# Search for a band gap target among crystals of space group P3m1

Which of the 10 crystals of space group P3m1 has a band gap of 1.4 eV, to within 0.1 eV? Calculations with mBJ in VASP 6.6.1 answer this, taking one candidate at a time. The geometries were taken from a prior relaxation with PBE.

The following table gives the known mean atomic mass of all candidates.

| candidate | mean atomic mass (u) |
|---|---|
| MgHgSe2 | 95.7 |
| InAlN2 | 42.5 |
| AlBAsN | 31.7 |
| ScAlN2 | 25.0 |
| GaIn2P3 | 65.4 |
| Mg7ZnS8 | 30.7 |
| MgCdSe2 | 73.7 |
| ZnCd3Te2Se2 | 102.0 |
| MgZnSe2 | 61.9 |
| AlGa2P3 | 43.2 |

For crystals of space group P3m1, earlier results indicate that the band gap is mostly smaller where the mean atomic mass is higher. The search uses this as a guide.

AlGa2P3 is calculated first. Its band gap is 2.5 eV.

Too high. Next: GaIn2P3, with a higher mean atomic mass (65.4 u). Result: 1.4 eV.

With 1.4 eV, GaIn2P3 meets the target of 1.4 eV after two runs.